I search 12 crystals of space group F-43m for a mean nearest-neighbour distance of 1.883 Å, within 0.040 Å. Each candidate gets its own PBEsol calculation in VASP.

The table below lists the mean atomic mass of each candidate, which is already known.

```
candidate,mean atomic mass (u)
AlGaRu4O8,45
ZrHfW4,168
EuCdCuPd,109
BaZrSnPbO6,65
NaLaTiTaO6,49
BaSrZrPbO6,62
LiPtRhBi,128
InNi2Cu,74
CsKB6H6,17
InBSF4,33
AlCu2Mo,63
CsKInAgBr6,87
```

I let earlier results for crystals of space group F-43m guide the choice. In those, the mean nearest-neighbour distance is mostly larger where the mean atomic mass is higher. NaLaTiTaO6 goes first, at 2.119 Å. The value is too high. Next is InBSF4, with a lower mean atomic mass of 33 u, and it gives 1.839 Å. The linear estimate from the last two results points to a mean atomic mass of about 36 u. AlGaRu4O8 is nearest among those left, with 45 u, and comes out at 1.903 Å. It falls within the tolerance, so this crystal is the one, found after three runs.